Goal: a uniaxial stress of 9.14 GPa for ZrHf2NbN4 (Cmmm), within 1.00 GPa, by choosing the strain along [010] under uniaxial stress. Method: MACE-MPA-0, run in MACE 0.3.16. Runs are available only at -2.4, -1.2, +1.2 and +2.4 %.

The first run, at -1.2 %, gives -5.62 GPa. So far the value is too low. We know that more stretching needs more tensile stress. The search therefore moves to +2.4 %. The result is 9.27 GPa. The result is close enough to 9.14 GPa. The search is complete after two runs. Interpolation gives about +2.37 % as the setting for exactly 9.14 GPa.